For Ga3AlN4 (P3m1), we want the strain along [0001] under uniaxial stress that gives a transverse strain of 0.349 % within 0.030 %. Calculations with PBEsol in VASP settle this. Only the settings -1.6, -0.8, +0.8 and +1.6 % are available for runs.

Starting at +0.8 %, we get -0.151 %. Because a crystal that is stretched in one direction usually shrinks across it, a value that is too low calls for -1.6 % next. This run gives 0.333 %. That is within the tolerance, which ends the search after two runs.